# The strain along [0001] under uniaxial stress at which SiGe3 (P-6m2) attains a given transverse strain

For SiGe3 (P-6m2), the aim is a transverse strain of 0.169 %, within 0.030 %, by adjusting the strain along [0001] under uniaxial stress. Each run is calculated with Tersoff in LAMMPS. Runs could be performed at -2, -1, +1 and +2 % and at no other settings.

The first run, at +1 %, gives -0.167 %. Since a crystal that is stretched in one direction usually shrinks across it and the present value is too low, -1 % is the natural next setting. It yields 0.175 %.

The result meets the target of 0.169 % within the tolerance, so the search stops here. An interpolation between the runs places exactly 0.169 % at about -0.96 %.